The target is a lattice parameter a of 7.264 Å for Ta3SeI7 (P6_3mc), within 0.010 Å. We calculate with PBE+D3(BJ) in GPAW 26.7.0 to locate the pressure that gives it. Runs are available at 0, 2, 4 and 8 GPa and at no other setting.

We start at 0 GPa and obtain 7.539 Å.

The value so far is too high. Since pressure usually shortens the lattice parameters, the search moves to 2 GPa, which gives 7.452 Å.

The linear estimate from the last two runs points to about 6.3 GPa, so we run at 8 GPa, the closest available setting. It yields 7.261 Å.

The result lies within the tolerance, which ends the search after three runs.